At which strain along [11-20] under uniaxial stress does the volume per atom of Sr2Au2AsP (P-6m2) come to 25.226 Å³, within 0.020 Å³? We answer this with GAM runs in VASP. The setup allows runs at -1.2, 0, +1.2 and +2.4 % and at no other settings.

First run at 0 %: 25.380 Å³.

The current value is too high. Because stretching a crystal usually gives it more volume, the search continues with -1.2 % and gets 25.236 Å³.

That lies close enough to 25.226 Å³, and the search ends after two runs.